At which pressure does the lattice parameter a of BaSrPb2S6 (I-42m) come to 6.7955 Å, within 0.0090 Å? I settle this with PBEsol calculations in Quantum ESPRESSO. I can run the calculations only at the following settings: 0, 1, 2 and 3 GPa.

I begin with a run at 0 GPa and obtain 6.9215 Å. So far the value is too high. It is known that pressure usually shortens the lattice parameters. I therefore choose 2 GPa as the next setting and obtain 6.8173 Å. The direction was right, but the step too short. At 3 GPa, further on, the result is 6.7743 Å. No available setting meets the tolerance. The target of 6.7955 Å lies between the results for 2 GPa and 3 GPa, which are neighbouring settings, but neither result is close enough. The closer of the two is 3 GPa, at 6.7743 Å. A straight line between the two results reaches 6.7955 Å at about 2.5 GPa.